We search 10 crystals of space group R3m that contain nitrogen for one with a formation energy of -0.50 eV/atom. A deviation of up to 0.03 eV/atom is accepted. Each candidate is calculated in turn with PBE+D3 in GPAW 26.7.0. The table below gives the volume per atom for each candidate. These values come from earlier calculations.

| candidate | volume per atom (Å³) |
|---|---|
| MgSiN2 | 10.92 |
| GaBPN | 12.06 |
| ZnGeN2 | 11.80 |
| MgSnN2 | 14.19 |
| AlBPN | 11.52 |
| ZnSiN2 | 10.62 |
| MgGeN2 | 12.14 |
| ZnSnN2 | 13.77 |
| CdSiN2 | 12.26 |
| InBPN | 13.88 |

Within crystals of space group R3m that contain nitrogen, crystals with a larger volume per atom mostly show a higher formation energy. This comes from earlier results. It guides which candidate we try.

The first crystal tried is MgGeN2. The result is -0.44 eV/atom. This result is too high. A crystal with a smaller volume per atom is tried next. That is ZnGeN2, with a volume per atom of 11.80 Å³. It gives -0.07 eV/atom. With ZnGeN2, the value moved the wrong way. The rule of thumb does not hold here. The volume per atom alone does not decide the result. We continue. Since the result is too high, the next candidate has a smaller volume per atom. It is ZnSiN2, whose volume per atom is 10.62 Å³. The calculation gives -0.51 eV/atom. The value meets the target of -0.50 eV/atom. The search ends with this crystal.